## Searching crystals that contain arsenic for a chosen density

We looked among 11 crystals that contain arsenic for one whose density came to 4.538 g/cm³, within 0.100 g/cm³, calculating one candidate after another with PET-OMAD-S in UPET 0.3.1.

The known mean atomic mass of the candidates is shown in the following table.

```
candidate             mean atomic mass (u)
Zn2SnPbSb2As2 (Fmm2)                 106.3
Ga3In3AsP5 (Cm)                       65.3
Al5As2P3 (R3m)                        37.8
CaMg2As2 (P-3m1)                      47.7
Al3InAs4 (P-4m2)                      61.9
In3B4Sb4As3 (R3m)                     78.5
Al2GaIn3As3P3 (Cm)                    65.5
Pd3AsP (Pmm2)                         85.0
Ga2In2As3P (Fmm2)                     78.1
BaZnAsF (P4/nmm)                      74.2
GaIn3As3N (Pm)                        81.6
```

Earlier results for crystals that contain arsenic showed that those with a higher mean atomic mass mostly had a higher density, and this guided the choice.

The first candidate was Pd3AsP, with a density of 7.983 g/cm³.

Since the value was above the target, Al5As2P3 was tried next, with a lower mean atomic mass of 37.8 u. The result was 2.931 g/cm³.

Joining the last two results with a straight line suggested a mean atomic mass near 52.8 u. CaMg2As2, at 47.7 u, was the nearest remaining choice and gave 3.460 g/cm³.

A linear estimate from the last two results pointed to a mean atomic mass of roughly 67.9 u. The closest candidate left was Al2GaIn3As3P3 (65.5 u), which gave 4.517 g/cm³.

That was close enough to 4.538 g/cm³, so this crystal was the one the search had been looking for. It took four runs.